Search across 8 crystals of space group I-4m2. Target volume per atom: 11.204 Å³ ± 0.500 Å³. Each candidate is run with PBEsol in VASP. Available beforehand: mean atomic mass for every candidate.

```
candidate  mean atomic mass (u)
AlCoNiCu                  52.04
Au4NCl                   139.56
SiSn2PbO8                 50.06
ZrSiO4                    30.55
LaNdAg2O4                 70.36
Zr2SiPbO8                 45.48
In2CuAsS2                 72.04
Zn2PbSeS2                 80.18
```

For crystals of space group I-4m2, a higher mean atomic mass has mostly gone with a larger volume per atom in earlier results. That trend steers the selection.

SiSn2PbO8 is run first and gives 12.188 Å³. The result is above target, so Zr2SiPbO8, with a lower mean atomic mass of 45.48 u, is next. It gives 12.432 Å³. Against expectation, Zr2SiPbO8 lands further from the target. So mean atomic mass is not the only factor. Result too high. Next candidate ZrSiO4, mean atomic mass 30.55 u, lower than before. Result 11.409 Å³. Target met. This crystal ends the search after three runs.